Finding the biaxial strain in the (0001) plane that gives MgSiO3 (R-3) the wanted in-plane stress

The goal is to find the biaxial strain in the (0001) plane at which the in-plane stress for MgSiO3 (R-3) comes to 7.8 GPa, within 2.0 GPa. I ran r2SCAN calculations in VASP at several settings. Runs are limited to -3, -1.5, +1.5 and +3 %, and no other settings are available.

The first run, at -3 %, gives -19.4 GPa. As the value is too low and more stretching needs more tensile stress, the search shifts to -1.5 %. That run gave -9.2 GPa. Drawing a straight line through the last two results puts the target at roughly +1.0 %. The closest available setting, +1.5 %, gives 8.4 GPa. That's within the tolerance, so the search is done.